Target: a density of states near the Fermi level of 0.531 states/eV per atom, within 0.020 states/eV per atom, among 12 crystals that contain tungsten. Candidates are calculated one at a time with WC in GPAW. The crystal structures were relaxed beforehand with PBEsol. The mean atomic mass of each candidate is already known:

```
candidate                 mean atomic mass (u)
HfWO4 (P4/mmm)                           71.05
TiW3 (Cmmm)                             149.85
WMoC (R3m)                               97.27
K2ZrWSe6 (P4/mmm)                        82.71
VWN2 (Pmm2)                              65.70
Ta2WC3 (P-3m1)                           96.96
WP (I4_1md)                             107.41
ZrWSi (Ima2)                            101.05
RuWN2 (P6_3/mmc)                         78.23
AgWO3 (cubic perovskite)                 67.94
TiTa3WC5 (Imm2)                          83.46
Sr2CuWO6 (Fm-3m)                         51.86
```

Guide for the choice: in earlier results on crystals that contain tungsten, those with a higher mean atomic mass mostly had a higher density of states near the Fermi level.

1. The search begins with AgWO3, which gives 0.225 states/eV per atom.
2. The value is too low. ZrWSi, with a higher mean atomic mass of 101.05 u, comes next and gives 0.546 states/eV per atom.

This crystal matches the target of 0.531 states/eV per atom. The search ends after two runs.